For WC (P-6m2), we look for the uniaxial strain along z that brings the pressure to 5.7 GPa, allowing a tolerance of 0.5 GPa. Each run is a calculation with PBEsol in the unnamed code. It is worth stating the constraint explicitly: the only settings available for runs are -3, -2.5, -2, -1.5, -1, -0.5, +0.5, +1, +1.5, +2, +2.5 and +3 %.

The first calculation is done at -0.5 %. It gives 2.3 GPa.

The value so far is too low. Since stretching a crystal lowers the pressure in it, the next setting should lie on the side this indicates, and so we take -1.5 %, which gives 7.2 GPa.

A linear estimate from the last two runs puts the target at roughly -1.19 %. The nearest setting is -1 %, which gives 4.7 GPa.

No available setting meets the tolerance. The target of 5.7 GPa lies between the results for the neighbouring settings -1.5 % and -1 %, yet both miss it by too much. The nearest is -1 %, with 4.7 GPa, and linear interpolation places the target at roughly -1.20 %.